The task is to find, among 10 crystals that contain zinc, a crystal with a longitudinal speed of sound of 6.02 km/s. The tolerance is 0.10 km/s. The calculations use MACE-MPA-0 in MACE 0.3.16, one candidate at a time.

The volume per atom of every candidate is known from earlier calculations. It is shown below.

\begin{tabular}{lr}
\hline
candidate & volume per atom (Å³) \\
\hline
Zn5BeTeS5 (P3m1) & 20.6 \\
Mg2ZnCdAgAu (P-6m2) & 18.9 \\
MgZnIn4O8 (F-43m) & 13.2 \\
Mg2Zn2HgO5 (R3m) & 13.3 \\
ZnAl5O8 (F-43m) & 9.5 \\
Zn2AlPN4 (I-4) & 10.7 \\
ZnAlPd (half-Heusler) & 17.5 \\
Zn2NiPt3 (C2/m) & 14.2 \\
Mg2Zn2CdCuO6 (Cm) & 12.9 \\
ZnSnAs2 (I-42d) & 26.2 \\
\hline
\end{tabular}

Among crystals that contain zinc, a larger volume per atom mostly goes with a lower longitudinal speed of sound. Earlier results show this. We use it to choose the next candidate. Mg2Zn2HgO5 is the first candidate. It gives a longitudinal speed of sound of 5.13 km/s. Since the result is too low, the next candidate has a smaller volume per atom. It is Zn2AlPN4, whose volume per atom is 10.7 Å³. The calculation gives 7.54 km/s. Drawing a straight line through the two latest results gives a volume per atom of about 12.3 Å³. The nearest candidate left is Mg2Zn2CdCuO6, with a volume per atom of 12.9 Å³. Its result is 5.70 km/s. The closest result of the search was 5.70 km/s, found for Mg2Zn2CdCuO6. By the guiding rule and the values obtained, the wanted volume per atom lies between 10.7 Å³ and 12.9 Å³. None of the untried candidates reaches that range. The search ends at this point.